Searching crystals that contain titanium for one with the wanted maximum zone-centre phonon frequency without LO shift

To find a crystal with a maximum zone-centre phonon frequency without LO shift of 628.6 cm⁻¹ (within 20.0 cm⁻¹) among 10 crystals that contain titanium, I ran r2SCAN calculations in the unnamed plane-wave code, one candidate after another. The candidates' mean nearest-neighbour distances, from calculations done earlier, are set out in this table:

| candidate | structure | mean nearest-neighbour distance (Å) |
|---|---|---|
| TiAlPt2 | P4/mmm | 2.66 |
| ZrTi2Pb3O9 | Pmm2 | 2.02 |
| SrTiO3 | P2_1/m | 1.95 |
| Ti3Ir | Pm-3n | 2.57 |
| Ti2AlC | P6_3/mmc | 2.30 |
| HfTi3Al2C2 | P3m1 | 2.32 |
| TiSi2SnO8 | Cmmm | 1.83 |
| TiAgIrRu | P3m1 | 2.69 |
| ScTiN2 | R-3m | 2.16 |
| Ti2MoN3 | I4/mmm | 2.11 |

Within crystals that contain titanium, earlier results point to a lower maximum zone-centre phonon frequency without LO shift for those with a larger mean nearest-neighbour distance in most cases, so I used that as a guide. For TiAlPt2, the first candidate, the maximum zone-centre phonon frequency without LO shift came out as 336.0 cm⁻¹. Too low, so I moved to a crystal with a smaller mean nearest-neighbour distance, namely Ti2AlC (2.30 Å), which gave 650.3 cm⁻¹. A straight line through the last two results puts the target at a mean nearest-neighbour distance of about 2.32 Å. Of those left, HfTi3Al2C2 comes nearest with 2.32 Å, and it gave 636.3 cm⁻¹. This crystal fits the target, so no further candidates needed checking.